### Search for a chosen band gap among crystals of space group Imm2

The search looks among 12 crystals of space group Imm2 for one with a band gap of 0.7 eV, within 0.1 eV. Each candidate is calculated in turn with mBJ in VASP 6.6.1. All structures were first relaxed with r2SCAN. The values were then calculated on these structures.

The table lists the candidates with their known mean atomic mass.

| candidate | mean atomic mass (u) |
|---|---|
| Al2InAs3 | 65.6 |
| Al2InP3 | 43.6 |
| Al2InSb3 | 89.0 |
| Sc2GeTe2S2 | 68.8 |
| LaSc3O6 | 37.0 |
| SnPb2Te2Se | 144.5 |
| Na2Bi2SO3 | 68.0 |
| Zn7SeS6 | 52.1 |
| NaLaZr2O6 | 44.0 |
| Si2SnCO8 | 26.2 |
| Lu4Cu4Se7S | 96.2 |
| Zn2CdHg2Te5 | 128.2 |

Earlier results for crystals of space group Imm2 show that those with a higher mean atomic mass mostly have a smaller band gap. This trend guided the choice of candidates.

The search begins with Zn2CdHg2Te5, which gives 1.1 eV. The result is too high. The next crystal, SnPb2Te2Se, has a higher mean atomic mass of 144.5 u. It yields 0.6 eV. This crystal is the one sought. The search needed two runs in total.